Search over biaxial strain in the (010) plane for Si3Ge (Imm2), target volume per atom 20.82 Å³ within 0.04 Å³, using PBEsol in GPAW. Choice of setting is restricted to 0, +0.5, +1 and +1.5 %.

First run at +1 %: 21.09 Å³.

Because stretching a crystal usually gives it more volume and the current value is too high, 0 % is tried next. It gives 20.74 Å³.

Target between 0 % and +1 %, so a run at +0.5 %: 20.92 Å³.

Between 0 % and +0.5 % the result crosses the target of 20.82 Å³, but both miss the tolerance, and there is no setting between them. Best result: 20.74 Å³, for 0 %. A straight line between the two reaches the target near +0.22 %.